We are given 14 crystals of space group Cc and wish to find one whose band gap lies within 0.10 eV of 0.44 eV. The band gap is computed for a single candidate at a time, with PBEsol in GPAW 26.7.0. From earlier calculations, the formation energy of each candidate is already known, as listed below.

```
candidate  formation energy (eV/atom)
TaNbSb2                        -0.128
Hg4SiS6                        -0.350
MgZn3O4                        -1.764
Cd2PbS3                        -0.514
AlGa2Sb3                       -0.128
SiO2                           -2.768
Zn4Te3S                        -0.462
HfGeN2O                        -1.263
Ag2SiTe3                       -0.026
Ag2SnTe3                       -0.077
Ag2GeTe3                       -0.025
Al3InAs4                       -0.367
Ti2SiN4                        -1.183
Ag2PbTe3                       -0.013
```

Among crystals of space group Cc, a higher formation energy has mostly gone with a smaller band gap in earlier results, and this guides which candidate to try.

The first candidate is MgZn3O4, whose band gap comes out at 1.27 eV.

Too high, so a higher formation energy is wanted. We take HfGeN2O (-1.263 eV/atom), which yields 3.35 eV.

The value for HfGeN2O lies further from the target than before. The formation energy is evidently not all that counts, and we proceed. Since the value is too high, we choose Ag2PbTe3, with a higher formation energy of -0.013 eV/atom, and obtain 0.00 eV.

To bring the value up, we move to TaNbSb2, whose formation energy of -0.128 eV/atom is lower. Its result is 0.00 eV.

The target has not been reached, and so the next choice is Hg4SiS6, with a lower formation energy (-0.350 eV/atom). This gives 0.41 eV.

So this is the crystal we were seeking, and no further candidates need be examined.